### Mean nearest-neighbour distance of NiPdSi2 (P2_1/m) versus thickness of a film with (010) faces: search for a target value

Target: a mean nearest-neighbour distance of 2.291 Å for NiPdSi2 (P2_1/m), within 0.001 Å. The thickness of a film with (010) faces is varied, and each run is calculated with PBEsol in VASP. The available settings are limited to 5.1, 6.8, 8.5 and 10.2 Å.

A first run at 8.5 Å gives 2.284 Å.

Too low, and the direction is not yet known. A probe at 6.8 Å gives 2.272 Å.

The last step went the wrong way, so 10.2 Å, on the other side, is next. It gives 2.291 Å.

With the target of 2.291 Å met within tolerance, no further run is needed. The search took three runs.